At which biaxial strain in the (110) plane does the minimum direct gap of ZnGeAs2 (I-42d) reach 0.25 eV, within 0.01 eV? Calculations with PBEsol in VASP 6.6.1 should answer this. The choice is limited to -1.5, -1, -0.5 and 0 %. Settings in between can't be run.

A first run at 0 % comes out at 0.15 eV.

Too low on the first run, at the edge of the range. Only one direction is left to search. With -1 %, the result is 0.22 eV.

Drawing a straight line through the last two results gives roughly -1.43 %. The nearest setting we can use is -1.5 %, and it gives 0.25 eV.

Close enough to the target of 0.25 eV. The search ends after three runs.